Crystals of space group I4/mmm that contain oxygen with a prescribed Young's modulus

The question is which of 11 crystals of space group I4/mmm that contain oxygen has a Young's modulus of 87.45 GPa, within 10.00 GPa. The Young's modulus is calculated with r2SCAN+rVV10 in the unnamed code, one candidate at a time. The table below lists the mean nearest-neighbour distance of every candidate, taken from earlier calculations.

```
candidate      mean nearest-neighbour distance (Å)
TaNbAl2Pb4O12                                 2.08
CsAgO                                         2.35
Sr4TaNbAl2O12                                 2.08
CsAuO                                         2.35
BaO2                                          1.87
Ca4As2O                                       2.56
Ca4Bi2O                                       2.70
Ca4P2O                                        2.52
Ca4Sb2O                                       2.67
Ba4TaNbAl2O12                                 2.13
SrO2                                          1.85
```

Earlier results for crystals of space group I4/mmm that contain oxygen show that those with a larger mean nearest-neighbour distance mostly have a lower Young's modulus. The choice of candidate follows this rule.

For Sr4TaNbAl2O12, the first candidate, the Young's modulus comes out as 305.37 GPa.

Since the result lies above the target, the next candidate should have a larger mean nearest-neighbour distance. The choice is Ca4Bi2O (2.70 Å), giving 85.17 GPa.

The crystal sought is thus found, its value meeting the target of 87.45 GPa within the tolerance.